Choosing the strain along [001] under uniaxial stress to tune the mean nearest-neighbour distance of Zr2HfTiSi4 (Pm)

We searched for the strain along [001] under uniaxial stress that brings the mean nearest-neighbour distance of Zr2HfTiSi4 (Pm) to 2.5779 Å within 0.0009 Å, using PET-OMat-S in UPET. We can run at -2, -1, 0, +1 and +2 % and at no other setting.

Starting at 0 %, we obtain 2.5707 Å. So far the result is too low, and stretching a crystal usually moves its atoms apart. The search therefore moves to +2 %, with 2.5776 Å. That is within tolerance, so no further run is needed. The search took two runs.